This search looks for the biaxial strain in the (0001) plane that brings the density of SiSn3O8 (R-3) to 6.756 g/cm³. A deviation of up to 0.010 g/cm³ is accepted. All runs use PBEsol in VASP. The set of possible settings was limited to 0, +0.8, +1.6 and +2.4 %.

The starting point is +1.6 %. It gives 6.840 g/cm³. The value obtained so far is too high. Since stretching a crystal usually lowers its density, the search moves to +2.4 %. This run gives 6.760 g/cm³. The search stops here. The setting +2.4 % yields 6.760 g/cm³, meeting the target after two runs.